This search looked among 12 crystals of space group P-4m2 for one with a minimum direct gap of 3.07 eV, within 0.06 eV. Candidates were calculated one after another using HSE06@PBE in GPAW 26.7.0. All crystal structures came from an earlier relaxation with PBE+D3(BJ).

The table below gives the known mean atomic mass of each candidate.

| candidate | mean atomic mass (u) |
|---|---|
| CdHgI4 | 136.77 |
| MgHgI4 | 122.08 |
| CdHgBr4 | 105.44 |
| ZrSO | 46.43 |
| MgHgBr4 | 90.75 |
| CdCl2 | 61.10 |
| HgIF | 115.50 |
| MgHgCl4 | 61.12 |
| CdHgI2Br2 | 121.10 |
| CdHgCl4 | 75.80 |
| ZnHgI4 | 128.93 |
| ZnHgCl4 | 67.96 |

Among crystals of space group P-4m2, a higher mean atomic mass mostly went with a smaller minimum direct gap in earlier results, and the search made use of this.

CdHgI4 was taken as the first candidate. Its minimum direct gap was 2.37 eV.

The result was below the target, and the next candidate was chosen with a lower mean atomic mass. This was CdHgBr4 (105.44 u), which gave 2.78 eV.

From the last two results, a straight line pointed to a mean atomic mass of about 83.28 u. The remaining crystal closest to this was MgHgBr4, with 90.75 u. Its result was 3.10 eV.

This crystal satisfied the target within the tolerance, and no further candidates were checked.